The aim of this part of the work was to locate the biaxial strain in the (0001) plane for which the minimum direct gap of MgZnSe2 (P3m1) equals 1.596 eV within a tolerance of 0.020 eV. The calculations were carried out with PBE in FLEUR. The geometries underlying these results were relaxed with PBEsol in a preceding step. Since runs are possible only at -1.6, -0.8, 0, +0.8 and +1.6 %, the answer is restricted to these values.

We began at −1.6 %, where the calculation yields 1.736 eV. With the first run at the edge of the range giving too high a value, the search could continue in one direction only, and the run at −0.8 % then gave 1.719 eV. Although the change went the right way, it was too small, and the next calculation was therefore made further on, at +0.8 %. It yields 1.663 eV. Because the value moved towards the target but fell short, we went on to +1.6 %, where the calculation yields 1.556 eV. No available setting reached the target of 1.596 eV within the tolerance. Although it lies between the results for the adjacent settings +0.8 % and +1.6 %, both miss it, with +1.6 % coming closest at 1.556 eV. A straight line between the two results would reach the target at about +1.30 %.